At what share of Ga replaced by Al does the volume per atom of Ga2CdSe4 (I-4) reach 25.30 Å³, to within 0.01 Å³? We answer this with calculations using PET-OMat-S+D3(BJ) in UPET. Calculations can only be run at the following settings: 0, 25, 50, 75 and 100 %.

At 25 %, the first calculation gives 25.49 Å³. That value is too high, but a single run does not show in which direction to move. A second run at 75 % gives 25.36 Å³. A linear estimate from the last two runs puts the target at about 98 %. The nearest setting we can use is 100 %, giving 25.31 Å³. As this falls within the tolerance, we stop the search, having made three runs in total.